## A step-by-step screen of point defects in crystals that contain gallium for a wanted change in volume per atom

This search asks which of 13 point defects in crystals that contain gallium reaches a change in volume per atom of 1.599 %, with a tolerance of 0.200 %. The calculations use PBE in GPAW 26.7.0 and treat the candidates one by one.

For each candidate we also know the distance to the site's neighbours from previous calculations. These values are collected in the following table.

```
candidate    crystal structure                                               defect  mean distance to neighbours (Å)
Ga2In2SbAs3               Amm2                                               25% Pb                             2.82
GaInAs2                  P-4m2      25% Ge, +1.5% biaxial strain in the (001) plane                             2.57
Al5Ga3As8                 P3m1                           Sn-doped, cell of 48 atoms                             2.69
LiGa2Ru                Heusler                           Zn-doped, cell of 32 atoms                             2.74
GaBi               zinc blende                                             6.25% Se                             2.68
GaAlP2                   P-4m2                           Hg-doped, cell of 32 atoms                             2.54
Ga3Sb2As                  P3m1                           Ge-doped, cell of 24 atoms                             2.51
BaGaGeH                     Cm  11.1% La, +4.5% biaxial strain in the (11-20) plane                             2.40
Al3Ga2InAs6                 Cm                           Si-doped, cell of 24 atoms                             2.48
Ga4InAs5                   R3m                           Zn-doped, cell of 30 atoms                             2.48
Al4Ga2As5P                P3m1                                               25% Be                             2.33
GaCuTeS             I2_12_12_1                           Cl-doped, cell of 32 atoms                             2.89
GaNi                 CsCl type                           Pb-doped, cell of 32 atoms                             2.67
```

Earlier results for point defects in crystals that contain gallium show that those with a larger distance to the site's neighbours mostly have a larger change in volume per atom as well, and we can use this to guide our choice. The first candidate is Ge-doped Ga3Sb2As, and the calculation gives a change in volume per atom of -0.128 %. To bring the value up toward the target, we pick a crystal with a larger distance to the site's neighbours, namely Pb-doped GaNi with 2.67 Å. It yields 2.992 %. A linear estimate from the last two results gives a distance to the site's neighbours of about 2.60 Å. The closest remaining candidate is GaInAs2 with 25% Ge, at 2.57 Å. The result is 0.976 %. This is where the search finishes, and it finishes without finding the crystal we wanted. From what we have learned so far, and following the rule behind the search, its distance to the site's neighbours ought to fall between 2.57 Å and 2.67 Å. None of the remaining candidates has a distance to the site's neighbours in that interval, so no further runs are needed. For reference, the best result came from GaInAs2 with 25% Ge, at 0.976 %.